Picking out one of the films that contain platinum by its maximum atomic spin moment

Among 13 films that contain platinum, I looked for one with a maximum atomic spin moment of 3.01 μB (within 0.09 μB), calculating the candidates one after another with LDA in VASP. The crystal structures were relaxed beforehand with PBEsol.

Earlier calculations already give the density of states near the Fermi level for every candidate, as listed here:

```json
[
  {"candidate": "Fe2NiPt(110)", "crystal structure": "Pmmm", "film": "8.5 Å", "DOS within 0.2 eV of the Fermi level (states/eV per atom)": 0.996},
  {"candidate": "Zn2Co3Pt15(111)", "crystal structure": "–", "film": "11 Å, Zn at the surface", "DOS within 0.2 eV of the Fermi level (states/eV per atom)": 1.355},
  {"candidate": "LiTiFePt(110)", "crystal structure": "F-43m", "film": "8.3 Å", "DOS within 0.2 eV of the Fermi level (states/eV per atom)": 0.962},
  {"candidate": "CrPtTe2(11-20)", "crystal structure": "P-3m1", "film": "6.2 Å", "DOS within 0.2 eV of the Fermi level (states/eV per atom)": 0.687},
  {"candidate": "CoPt(11-20)", "crystal structure": "WC type", "film": "6.7 Å", "DOS within 0.2 eV of the Fermi level (states/eV per atom)": 1.489},
  {"candidate": "CoPt3(111)", "crystal structure": "–", "film": "11 Å, Co at the surface", "DOS within 0.2 eV of the Fermi level (states/eV per atom)": 1.530},
  {"candidate": "AlCoPt(100)", "crystal structure": "I4mm", "film": "6.9 Å", "DOS within 0.2 eV of the Fermi level (states/eV per atom)": 0.915},
  {"candidate": "FePt(110)", "crystal structure": "P4/mmm", "film": "9.5 Å", "DOS within 0.2 eV of the Fermi level (states/eV per atom)": 0.954},
  {"candidate": "Fe2PdPt(110)", "crystal structure": "Pmmm", "film": "8.7 Å", "DOS within 0.2 eV of the Fermi level (states/eV per atom)": 1.004},
  {"candidate": "VPt3(100)", "crystal structure": "I4/mmm", "film": "3.8 Å", "DOS within 0.2 eV of the Fermi level (states/eV per atom)": 1.463},
  {"candidate": "Ni2Pt(001)", "crystal structure": "–", "film": "12 Å, Ni at the surface", "DOS within 0.2 eV of the Fermi level (states/eV per atom)": 1.784},
  {"candidate": "Fe3Pt(111)", "crystal structure": "Cu3Au type", "film": "8.5 Å", "DOS within 0.2 eV of the Fermi level (states/eV per atom)": 1.350},
  {"candidate": "Ti2Co3Pt3(111)", "crystal structure": "–", "film": "8 Å, Pt at the surface", "DOS within 0.2 eV of the Fermi level (states/eV per atom)": 1.091}
]
```

For films that contain platinum, earlier results show that the maximum atomic spin moment is mostly smaller where the density of states near the Fermi level is higher, so the search follows that trend. Ni2Pt(001) was calculated first and gives a maximum atomic spin moment of 0.75 μB. The value falls short, so the next choice is Fe2PdPt(110), whose density of states near the Fermi level of 1.004 states/eV per atom is lower. Its result is 2.90 μB. A straight line through the last two results puts the target at a density of states near the Fermi level of about 0.964 states/eV per atom. Of the remaining candidates, LiTiFePt(110) comes closest at 0.962 states/eV per atom, and it gives 2.34 μB. This is a step away from the target for LiTiFePt(110), which the rule of thumb did not predict, so the density of states near the Fermi level is not the whole story. The search continues with the remaining candidates. Being too low, this calls for a candidate with a density of states near the Fermi level that is lower. CrPtTe2(11-20), at 0.687 states/eV per atom, gives 3.05 μB. That matches the target of 3.01 μB, and the search ends after four runs.